Volume per atom of Ga2SeS (P-6m2) as a function of strain along [1-100] under uniaxial stress

Goal: the strain along [1-100] under uniaxial stress where Ga2SeS (P-6m2)'s volume per atom comes to 23.44 Å³, within 0.01 Å³. Calculations are done with MACE-MPA-0+D3(BJ) in MACE 0.3.16. The available settings are -2.4, -1.6, -0.8 and 0 %, and no others.

The calculation at -2.4 % comes first. It gives 23.25 Å³. The current value is too low. Physics tells us that stretching a crystal usually gives it more volume. This points to -1.6 %, which gives 23.35 Å³. A straight line through the last two runs reaches the target at about -0.88 %. The nearest available setting is -0.8 %. It gives 23.44 Å³. The result is close enough to 23.44 Å³. The search ends after three runs.